**Setting the lattice parameter c of GeO2 (P3_121) by share of O replaced by Se**

The aim is to find the share of O replaced by Se at which GeO2 (P3_121) has a lattice parameter c of 5.709 Å within 0.009 Å, using r2SCAN calculations in the unnamed code. Runs are available only at 0, 2.08, 4.17 and 16.67 %.

Run 1 at 0 %: 5.675 Å. With the first run at an end of the range and its result too low, the remaining candidates lie on one side. 2.08 % is run next and gives 5.707 Å. The result matches the target of 5.709 Å within the tolerance, so the search stops after two runs.